Al3GaO6 (R3): finding the shear strain between [11-20] and [0001] that gives the wanted mean nearest-neighbour distance

I wanted the shear strain between [11-20] and [0001] at which Al3GaO6 (R3) has a mean nearest-neighbour distance of 1.8694 Å, to within 0.0006 Å. To find it, I ran PBEsol in VASP. Runs are possible at 0, +1.8, +3.6 and +5.4 % and at no other settings.

I began with 0 % and got 1.8731 Å. Since the starting setting was already an extreme one and the result was too high, I could only move in one direction. The next run, with +3.6 %, gives 1.8658 Å. By a straight line through the two latest results the target lies at about +1.8 %. At +1.8 %, the closest available, I get 1.8697 Å. That is within the tolerance, so the search ends here.